This search examines 14 crystals that contain hafnium for a minimum direct gap of 3.405 eV, with a tolerance of 0.200 eV. Each candidate is calculated individually with vdW-DF-cx, using SIESTA 5.4.2. Known values of the mean atomic mass are listed for each candidate in the table below.

```
candidate      structure  mean atomic mass (u)
HfSiO4          I4_1/amd                    45
HfPN3               Amm2                    50
ZrHf3O8            I-42m                    63
HfNiSi      half-Heusler                    88
ZrHfSe4           P2_1/m                    98
Hf2SeS3               Cm                    89
HfNiSn      half-Heusler                   119
ZrHfCl8               P2                    55
ZrHfO4            P2_1/m                    56
HfSe2               R-3m                   112
ZrHfSe3S3             Pm                    75
HfCl4               P2/c                    64
ZrHfSe4             C2/m                    98
Ba3ZrHf2O9          Cmmm                    67
```

Since earlier results for crystals that contain hafnium show a smaller minimum direct gap mostly where the mean atomic mass is higher, the candidates are chosen with this in view.

The first calculation, for ZrHfSe3S3, gives 0.327 eV.

As the result falls short of the target, the next candidate should have a lower mean atomic mass. HfSiO4, at 45 u, is chosen and yields 5.655 eV.

Drawing a straight line through the two most recent results, one expects the target at a mean atomic mass of roughly 58 u. Among those left, ZrHfO4 (56 u) is nearest, and its result is 4.206 eV.

A linear estimate from the last two results places the target near a mean atomic mass of 62 u. The nearest remaining candidate is ZrHf3O8, with 63 u, which yields 4.372 eV.

With ZrHf3O8, the result moves in the opposite direction to that suggested by the rule of thumb. The mean atomic mass is clearly not all that counts, and the search continues with the remaining candidates. As the result exceeds the target, the next candidate should have a higher mean atomic mass. Ba3ZrHf2O9, at 67 u, is chosen and yields 3.547 eV.

This crystal therefore meets the target of 3.405 eV, and the search concludes after five runs.